Setting the lattice parameter a of ScCuSi (P-62m) by share of Cu replaced by Au

This section determines the share of Cu replaced by Au at which ScCuSi (P-62m) has a lattice parameter a of 6.46 Å, within 0.02 Å, using PBEsol in Quantum ESPRESSO. Calculations can only be run at 0, 33.3, 66.7 and 100 %.

At 100 %, the first run gives 6.68 Å. A value that is too high, from a first run at an extreme setting, leaves settings on one side only. Next in line was 33.3 %, which gave 6.45 Å.

That is close enough to 6.46 Å, so the search stops after two runs. An interpolation between the runs places exactly 6.46 Å at about 36.2 %.